### Finding the strain along [001] under uniaxial stress that gives Ba2S3 (I4_1md) a chosen volume per atom

Calculations with vdW-DF-cx, run in SIESTA 5.4.2, can tell us at which strain along [001] under uniaxial stress the volume per atom of Ba2S3 (I4_1md) comes to 28.456 Å³, within a tolerance of 0.020 Å³. The calculations can only be carried out at a fixed set of settings, namely 0, +1.5, +3 and +4.5 %.

At +3 %, the starting point, the result is 28.321 Å³. The value so far is too low. Since stretching a crystal usually gives it more volume, the next setting to try is +4.5 %, on the side this points to. It gives 28.451 Å³. The target of 28.456 Å³ has now been reached closely enough, and the search finishes after two runs.